We're looking among 15 crystals that contain sulfur for one with a band gap of 0.435 eV, give or take 0.100 eV. Each candidate is calculated with G0W0@LDA in ABINIT, one after the other. One thing to keep in mind: the structures were relaxed beforehand with a different method, PBE. The mean atomic mass of every candidate is known in advance, so here it is.

```
candidate     structure  mean atomic mass (u)
Ag3SI                R3                 96.51
BaS         zinc blende                 84.70
Mg3Se2S            P3m1                 43.82
BaS           NiAs type                 84.70
SnPbTeS              Pm                121.39
MgS2               R-3m                 29.48
ZnPb2S3            P3m1                 95.99
BeS            wurtzite                 20.54
Mg2TeS           P4/mmm                 52.07
BaS           CsCl type                 84.70
Na2S       antifluorite                 26.01
Cd2SeS            P-4m2                 83.96
Cd3Se2S            P3m1                 87.87
Na2S           P6_3/mmc                 26.01
Li2Be2GeS          P4mm                 22.77
```

So for crystals that contain sulfur, the earlier results suggest a rule: when the mean atomic mass is higher, the band gap is mostly smaller. We use that to pick candidates. First we calculate Mg3Se2S. The result is 3.708 eV. The result is above the target, so we pick a crystal with a higher mean atomic mass, namely SnPbTeS at 121.39 u, and get 0.476 eV. That meets the target of 0.435 eV within the tolerance, so this crystal is the answer. The search took two runs.